We sought the strain along [0001] under uniaxial stress at which the mean nearest-neighbour distance of MgB2 (P6/mmm) reaches 2.0173 Å, within 0.0005 Å, using r2SCAN calculations in the unnamed plane-wave code. Runs are available at -1.6, -0.8, 0, +0.8 and +1.6 % and at no other settings.

The initial setting of 0 % results in 2.0127 Å.

The value obtained so far is too low. Since stretching a crystal usually moves its atoms apart, the next run was made at +1.6 %, which gives 2.0173 Å. With the target of 2.0173 Å now matched within the tolerance, the search ends after two runs.